For ZrSiO4 (I4_1/amd), which biaxial strain in the (001) plane gives a minimum direct gap of 7.316 eV within 0.020 eV? Calculations with HSE06@PBE in GPAW 26.7.0 answer this. The crystal structures were relaxed beforehand with PBEsol. The calculations cover -1.5, -0.75, 0, +0.75 and +1.5 %. No other settings are available.

The first run is at 0 %. It gives 7.222 eV.

The result falls short. A second setting is needed to see the slope. At −0.75 % we get 7.320 eV.

This is within the tolerance. The search ends after two runs.

By interpolation, the setting for exactly 7.316 eV is about −0.719 %.